**BN (P6_3/mmc): setting the maximum zone-centre phonon frequency without LO shift by varying the pressure**

At which pressure does the maximum zone-centre phonon frequency without LO shift of BN (P6_3/mmc) come to 1366.3 cm⁻¹, within 2.0 cm⁻¹? This was determined from rev-vdW-DF2 calculations in Quantum ESPRESSO. The available settings are limited to 0, 1, 2 and 4 GPa.

Starting at 2 GPa, the result is 1360.8 cm⁻¹.

The value is below the target. Since a single run does not show which way to go, a second one was made at 4 GPa, giving 1371.4 cm⁻¹.

The closest result is 1371.4 cm⁻¹, obtained with 4 GPa, and it is still outside the tolerance. The target of 1366.3 cm⁻¹ lies between the results for 2 GPa and 4 GPa, which are neighbouring settings, so no further setting can be tried. Linear interpolation gives about 3.0 GPa as the point where the target would be reached.